Which biaxial strain in the (10-10) plane gives Si3Ge (P3m1) an in-plane stress of 3.666 GPa, within 0.400 GPa? Calculations with PBE in GPAW will tell us. The runs available to us cover -2, -1, +1 and +2 %, and nothing in between.

First we try +1 %, which gives 1.878 GPa. So far the result is too low. We know that more stretching needs more tensile stress. That points us to +2 %, which comes out at 3.609 GPa. So we are within the tolerance of the target and can stop here.